Screening crystals of space group Cmm2 that contain silicon for a target shear modulus

Which of these 9 crystals of space group Cmm2 that contain silicon has a shear modulus of 96.9 GPa, within 4.0 GPa? The shear modulus is calculated with PET-OMAD-S in UPET, one candidate at a time. The table below lists the formation energy of each candidate, as found in earlier calculations.

```
candidate,formation energy (eV/atom)
Si4GeSn3,0.120
Si3Ge2SnC2,0.356
Si5GeSn2,0.100
V2WMoSi8,-0.536
Si5Sn2Pb,0.213
Si3Ge2PbC2,0.425
Hf2WMoSi8,-0.460
Ti4PdPt3Si2Sn2,-0.834
Nb2WMoSi8,-0.540
```

Earlier results for crystals of space group Cmm2 that contain silicon show that those with a higher formation energy mostly have a lower shear modulus. This helps decide which candidate to try next.

First up is Si5GeSn2. Its shear modulus comes out at 34.0 GPa. The result is below the target, so the next candidate should have a lower formation energy. V2WMoSi8, with -0.536 eV/atom, comes out at 149.6 GPa. Since that is too high, we pick Hf2WMoSi8, whose formation energy is higher at -0.460 eV/atom. Its result is 96.3 GPa. So this is the crystal we were looking for.